Which pressure gives ScAl4BN6 (P3m1) a lattice parameter a of 3.0693 Å, within 0.0010 Å? Runs with PBEsol in Quantum ESPRESSO settle it. Runs are possible only at the following settings: 0, 1.5, 3 and 4.5 GPa.

The first run, at 0 GPa, gives 3.0938 Å. 3 GPa comes next, because pressure usually shortens the lattice parameters and the value so far is too high. It gives 3.0772 Å. By a straight line through the last two points, the target lies at about 4.4 GPa. 4.5 GPa is the nearest setting and gives 3.0692 Å. The target is met at 4.5 GPa, with 3.0692 Å.